Setting the mean nearest-neighbour distance of TaWTe4 (single layer) through the choice of biaxial strain in its plane

For TaWTe4 (single layer), the biaxial strain in its plane giving a mean nearest-neighbour distance of 2.7314 Å within 0.0008 Å is located with PBEsol calculations in GPAW. Calculations are available only at -2, -1, 0, +1 and +2 %.

At 0 %, the first run yields 2.7270 Å.

+1 % is chosen next because the value is too low and stretching a crystal usually moves its atoms apart. It gives 2.7309 Å. The target of 2.7314 Å is thus met within tolerance, after two runs.